Task: find which of 13 crystals of four elements has a formation energy of -0.35 eV/atom, within 0.08 eV/atom. Formation energy is calculated one candidate at a time with optPBE-vdW in VASP. The table lists the volume per atom of every candidate, taken from earlier calculations.

<table>
<tr><th>candidate</th><th>structure</th><th>volume per atom (Å³)</th></tr>
<tr><td>TiMo2Se4S2</td><td>P-3m1</td><td>20.8</td></tr>
<tr><td>In2Cu2TeS3</td><td>C2</td><td>24.3</td></tr>
<tr><td>Al3CoNiRu</td><td>P3m1</td><td>12.5</td></tr>
<tr><td>ZnInAsTe</td><td>R3m</td><td>30.1</td></tr>
<tr><td>Al3NiCuRu</td><td>P3m1</td><td>13.1</td></tr>
<tr><td>Ba3SrCu4O8</td><td>Cm</td><td>16.5</td></tr>
<tr><td>Zn2AlAuTe4</td><td>I-42m</td><td>30.6</td></tr>
<tr><td>KLiTa2O6</td><td>Fm-3m</td><td>12.8</td></tr>
<tr><td>Mg3Be2CdTe6</td><td>Cm</td><td>30.6</td></tr>
<tr><td>GaIn3Te2S4</td><td>Cm</td><td>31.2</td></tr>
<tr><td>Mg2GeSnO6</td><td>R3</td><td>10.9</td></tr>
<tr><td>Al3NiIrRu</td><td>P3m1</td><td>13.3</td></tr>
<tr><td>ZnAlSbSe</td><td>R3m</td><td>27.4</td></tr>
</table>

The choice is guided by earlier results for crystals of four elements: where the volume per atom is larger, the formation energy is mostly higher as well.

The first candidate is TiMo2Se4S2, with a formation energy of -0.78 eV/atom.

To raise the value, In2Cu2TeS3 (volume per atom 24.3 Å³, so larger) is tried: -0.48 eV/atom.

Estimating linearly, the target corresponds to a volume per atom of about 25.8 Å³. ZnAlSbSe, at 27.4 Å³, is run next and gives -0.46 eV/atom.

The result is below target. Next is ZnInAsTe, with a larger volume per atom of 30.1 Å³, giving -0.34 eV/atom.

This is close enough to -0.35 eV/atom. The crystal sought has been found after four runs.